At what share of Bi replaced by As does Ca4Bi2O (I4/mmm) arrive at a lattice parameter c of 16.37 Å, give or take 0.02 Å? The search below answers this with PBEsol calculations in VASP. Because runs can only be performed at 0, 25, 50, 75 and 100 %, the question comes down to choosing among these settings.

The search begins at 25 %, where the result is 16.31 Å. That is too low, but a single run does not reveal which way to go, so a second run follows at 0 %. It gives 16.37 Å. This is within the tolerance of the target value, so no further runs are needed.